For NiPdSiGe (Pmn2_1), I searched for the biaxial strain in the (001) plane that brings the mean nearest-neighbour distance to 2.3820 Å ± 0.0008 Å. All runs used PET-OMAD-S in UPET. The available settings are limited to 0, +1.5, +3 and +4.5 %, and I have no runs at any other value.

At +3 %, the first result was 2.3777 Å.

So far the result is too low. It is known that stretching a crystal usually moves its atoms apart. On that basis I continued with +4.5 %, which gave 2.3815 Å.

The result lies within the tolerance of the target, so no further runs are needed.